We asked at which pressure the density of ZrTa2NbSi4 (Pmmm) reaches 9.020 g/cm³, to within 0.020 g/cm³, and answered this with PBEsol calculations in VASP. The setting can take only the values 0, 3, 6 and 9 GPa, and no other values were available for the calculations.

At 6 GPa, the first calculation yields 8.883 g/cm³.
At this point the value is too low. It is known that pressure raises the density. Following this, we chose 9 GPa, which gives 9.021 g/cm³.
This value is close enough to the target of 9.020 g/cm³, and no further runs are needed.
By interpolation between the runs, the exact value of 9.020 g/cm³ corresponds to about 8.98 GPa.